### Selection of a crystal by formation energy from crystals of space group C2/m that contain sulfur

The question is which of 9 crystals of space group C2/m that contain sulfur has a formation energy of −0.2903 eV/atom, within 0.0300 eV/atom. The formation energy is calculated with MACE-MPA-0+D3(BJ) in MACE, one candidate at a time.

The volume per atom of each candidate is known from earlier calculations and is listed in the following table.

```
candidate    volume per atom (Å³)
WSeS                       19.300
ZrSn2S6                    22.154
PbSbS2Br                   28.327
HfSn4S10                   22.117
Bi2Sb2Te3S3                29.512
Bi2Sb2Te5S                 31.596
Mg3Zn2Be3S8                16.371
Mg2ZnCdS4                  17.458
ZrSeS                      23.406
```

Earlier results for crystals of space group C2/m that contain sulfur show that those with a larger volume per atom mostly have a higher formation energy, and this trend guided the choice.

The first candidate is Mg3Zn2Be3S8, whose formation energy comes out as −0.9571 eV/atom.

As the value is below the target, ZrSeS is chosen next for its larger volume per atom of 23.406 Å³, and it gives −1.5040 eV/atom.

For ZrSeS, the value went in the opposite direction to that expected, so the volume per atom alone does not determine the outcome. As the value is below the target, Bi2Sb2Te5S is chosen next for its larger volume per atom of 31.596 Å³, and it gives −0.2174 eV/atom.

According to a linear estimate, the target corresponds to a volume per atom of about 31.132 Å³. The candidate closest to this among those left is Bi2Sb2Te3S3 (29.512 Å³), with a result of −0.2807 eV/atom.

This crystal is therefore the one that was sought, and the search ended there.